Looking among bismuth-doped crystals for one with the wanted substitution energy

Which of these 9 bismuth-doped crystals has a substitution energy of 4.978 eV, within 0.200 eV? To find out, I calculate the substitution energy for one candidate at a time with PET-OMat-S in UPET. The table below lists the distance to the site's neighbours for each candidate, taken from earlier calculations.

```
candidate  crystal structure                      defect  mean distance to neighbours (Å)
Si2Ge                   P3m1  Bi-doped, cell of 36 atoms                            2.670
MgTe               NiAs type  Bi-doped, cell of 48 atoms                            2.954
Ge2SiN4                 Imma  Bi-doped, cell of 28 atoms                            2.179
SrAlSi                 P-6m2  Bi-doped, cell of 24 atoms                            2.723
Hf3TiN2                   Cc  Bi-doped, cell of 36 atoms                            2.600
Ta2NbN3                   P3  Bi-doped, cell of 36 atoms                            2.287
Si4Ge5Sn                  Cm  Bi-doped, cell of 30 atoms                            2.751
Au5Sn                    R32  Bi-doped, cell of 24 atoms                            3.072
MoN                 P6_3/mmc  Bi-doped, cell of 32 atoms                            2.408
```

What helps here is that, for bismuth-doped crystals, earlier results show a larger distance to the site's neighbours mostly going with a lower substitution energy. I picked candidates on that basis.

1. I started with Bi-doped MgTe, which gave 2.088 eV.
2. The value is too low, so the next choice was Bi-doped Si2Ge, whose distance to the site's neighbours is smaller at 2.670 Å. It came out at 1.587 eV.
3. Against the rule of thumb, Bi-doped Si2Ge took the result further from the target. So the distance to the site's neighbours is only part of the picture, and the search continues. Since the result is below the target, I moved to a smaller distance to the site's neighbours and took Bi-doped Ge2SiN4 (2.179 Å), which gave 4.996 eV.

Since that is close enough to 4.978 eV, this crystal is the one the search was meant to find, and the search ends after three runs.